# Minimum direct gap across crystals of space group C2/c that contain oxygen: progress toward a match

Our aim was to identify, among 10 crystals of space group C2/c that contain oxygen, a crystal with a minimum direct gap of 7.6 eV to within 0.2 eV. Each candidate's minimum direct gap was calculated in turn with mBJ in VASP. The structures used here were relaxed beforehand with PBEsol. The table below gives the mean atomic mass of each candidate, which was known before the search began.

| candidate | mean atomic mass (u) |
|---|---|
| V2O5 | 26.0 |
| Nb2O5 | 38.0 |
| Al2SiO5 | 20.3 |
| Y2GeO5 | 41.3 |
| Ta2O5 | 63.1 |
| Li2HfO3 | 40.1 |
| InCuW2O8 | 56.2 |
| MgSe2O5 | 32.8 |
| Li2CO3 | 12.3 |
| SiO2 | 20.0 |

Earlier results for crystals of space group C2/c that contain oxygen show that those with a higher mean atomic mass mostly have a smaller minimum direct gap, and this was used to guide the choice of candidates. The first candidate was Nb2O5, whose minimum direct gap came out as 3.5 eV. This is too low, so we turned next to a crystal with a lower mean atomic mass, namely Li2CO3, whose mean atomic mass is 12.3 u. It gave 7.6 eV. This is the crystal that was sought, so the search ended here after two runs.